**Searching crystals of space group P4mm for a given mean nearest-neighbour distance**

Calculations with PBEsol in VASP 6.6.1 are run on 15 crystals of space group P4mm in turn. The aim is a mean nearest-neighbour distance of 2.622 Å. The tolerance is 0.030 Å.

The following table lists the mean atomic mass of the candidates, which is already known.

| candidate | mean atomic mass (u) |
|---|---|
| AlNiCuIr | 85 |
| Sr2SnPbO6 | 60 |
| InAg | 111 |
| Co2Ni3Pt3 | 110 |
| Ca2ZrTiO6 | 32 |
| ZrHfGe2O6 | 51 |
| Al3AgPtRh | 81 |
| ZnCo3PdPt3 | 117 |
| MgCdCu2O4 | 41 |
| NbAlCoCu | 61 |
| Cs2LiInCl4 | 66 |
| BaHfCl2O2 | 70 |
| BaYCrCuO5 | 47 |
| BaSrZrHfO6 | 59 |
| NaBiO2 | 66 |

Earlier results for crystals of space group P4mm show that those with a higher mean atomic mass mostly have a larger mean nearest-neighbour distance. This guides the choice of candidates.

The first candidate is Sr2SnPbO6. Its mean nearest-neighbour distance comes out as 2.180 Å.

The target is higher than this result. The next choice is AlNiCuIr, whose mean atomic mass is higher, at 85 u. It gives 2.482 Å.

The value falls short of the target. A crystal with a higher mean atomic mass is chosen next: Co2Ni3Pt3, at 110 u. It gives 2.505 Å.

The value is too low. ZnCo3PdPt3 is calculated next, because its mean atomic mass of 117 u is higher. The result is 2.614 Å.

This is the crystal the search was looking for. It was found after four runs.